### Finding a target density in crystals with the Heusler structure that contain cobalt

This search covers 14 crystals with the Heusler structure that contain cobalt. The target is a density of 8.60 g/cm³, within 0.30 g/cm³, and each candidate gets its own MACE-MPA-0 run in MACE 0.3.16. We already have the mean atomic mass for each crystal, listed below.

```
candidate  mean atomic mass (u)
Fe2CoRh                    68.4
GaCoRe2                   125.3
TiAlCo2                    48.2
TiBeCo2                    43.7
MnCo2Sn                    72.9
CrGaCo2                    59.9
CrBe2Co                    32.2
HfBe2Co                    63.9
CoAu2Sn                   142.9
LiAl2Co                    30.0
BeCo2Si                    38.7
AlCo2W                     82.2
MnCo2Si                    50.2
AlCo2Ru                    61.5
```

In crystals with the Heusler structure that contain cobalt, a higher density mostly goes with a higher mean atomic mass, according to earlier results. This guides the search.

For CoAu2Sn, the first candidate, the density is 13.43 g/cm³. This is too high, so we pick a crystal with a lower mean atomic mass: AlCo2W, at 82.2 u. It gives 10.89 g/cm³. Too high. Next is CrGaCo2, whose mean atomic mass is lower, at 59.9 u. The result is 8.48 g/cm³. That matches 8.60 g/cm³. The search ends after three runs.